### Adjustment of pressure to obtain a prescribed lattice parameter c for LaFeS3 (R3m)

The pressure at which the lattice parameter c of LaFeS3 (R3m) equals 7.82 Å within 0.03 Å is sought. Calculations are carried out with PBE in VASP. Calculations can be performed only at 0, 1.5, 3, 4.5 and 6 GPa.

At 0 GPa, a value of 8.37 Å is obtained in the first run. So far the result is too high. It is known that pressure usually shortens the lattice parameters. The search is therefore moved to 3 GPa, and 7.84 Å is obtained. The target is thereby met within the tolerance, so no further runs are made.